Dependence of the shear modulus of TiB2 (P6/mmm) on share of Ti replaced by Zr

Calculations with PBEsol in Quantum ESPRESSO were used to establish at which share of Ti replaced by Zr the shear modulus of TiB2 (P6/mmm) comes to 244.4 GPa, with a tolerance of 0.4 GPa. Only the settings 0, 33.3, 66.7 and 100 % can be used for the runs.

The first setting tested was 33.3 %, giving 253.1 GPa. The value exceeds the target, and with a single point the direction of change is unknown. A second calculation at 0 % gave 270.3 GPa. Since the result departed further from the target, the search was continued on the other side at 66.7 %, where 244.3 GPa was obtained. This is within the tolerance of the target, and the search was ended after three runs. If exactly 244.4 GPa is required, interpolation between the runs gives a setting of about 66.3 %.